For CsPbI3 (P4/mbm), we look for the biaxial strain in the (001) plane that gives a band gap of 1.661 eV, to within 0.010 eV. Each run is a PBE calculation in SIESTA. Only the settings -2, -1, 0, +1 and +2 % are open to calculation, and no values in between can be tried.

The search opens with a run at 0 %, which gives 1.561 eV. This is too low, and a single run does not tell us which way to go. A second run at -1 % gives 1.500 eV. A straight line through the last two runs reaches the target at about +1.6 %. The nearest setting available is +2 %, which gives 1.667 eV. This meets the tolerance, and no further runs are needed.